Among 10 crystals that contain chlorine, one with an effective electron mass of 0.52 mₑ is wanted. Results within 0.01 mₑ count as a match. The effective electron mass comes from r2SCAN calculations in the unnamed code, done for one candidate after another. The structures used here come from an earlier relaxation with PBEsol. The next table shows one value per candidate. It is the band gap, taken from earlier calculations.

```
candidate,structure,band gap (eV)
NaAgCl2,Pmmm,2.5
Cs5RbCl6,P-3m1,5.6
Ba2ClF3,R3m,6.6
Na2Li2AgBr2Cl3,Imm2,3.6
Ca2ClF3,R3m,6.7
Na2Ag3Cl5,C2/m,2.3
Cs2GePbCl6,Fm-3m,1.5
Ca4BrClF6,Pm,5.7
Sr2ClF3,R3m,6.6
NaAgCl2,P4/mmm,1.9
```

Earlier results for crystals that contain chlorine show a trend. Those with a larger band gap mostly have a larger effective electron mass. We use this to guide the choice.

1. The first candidate is Ca2ClF3. Its effective electron mass comes out as 0.62 mₑ.
2. The last result is above the target. So I looked for a smaller band gap. Cs5RbCl6 has a band gap of 5.6 eV and gives 0.41 mₑ.
3. This result is too low. So the next candidate should have a larger band gap. I chose Ba2ClF3, with a band gap of 6.6 eV. It gives 0.52 mₑ.

This crystal meets the target. No further candidates need to be checked.